## Finding the share of Ge replaced by Si that gives Ti2TaPd3Ge3 (Amm2) a chosen mean nearest-neighbour distance

This search uses PBEsol in VASP to find the share of Ge replaced by Si at which Ti2TaPd3Ge3 (Amm2) reaches a mean nearest-neighbour distance of 2.490 Å within 0.003 Å. The available settings are 0, 33.3, 66.7 and 100 %. Any answer therefore has to be one of these values.

To start, we try 66.7 %, which gives 2.503 Å. That is higher than we want. One run alone does not show which way the setting should change, so a second run follows at 100 %, giving 2.489 Å. This result meets the target within the tolerance, so we stopped the search at this point.